The strain along [001] under uniaxial stress at which TaNO (C2/m) attains a chosen density

Here the question is at which strain along [001] under uniaxial stress the density of TaNO (C2/m) comes to 8.650 g/cm³ (within 0.005 g/cm³). Calculations with PBEsol in VASP provide the answer. Runs are available at -1.6, -0.8, 0, +0.8 and +1.6 % and at no other settings.

The first run, at 0 %, gives 8.697 g/cm³. The value so far is too high. Since stretching a crystal usually lowers its density, the next run moved to +0.8 %, which gave 8.673 g/cm³. The linear estimate based on the last two runs is about +1.57 %. Running at +1.6 %, the nearest setting on offer, gives 8.648 g/cm³. That result lies within the tolerance, and no further runs were needed. The search took three runs in total.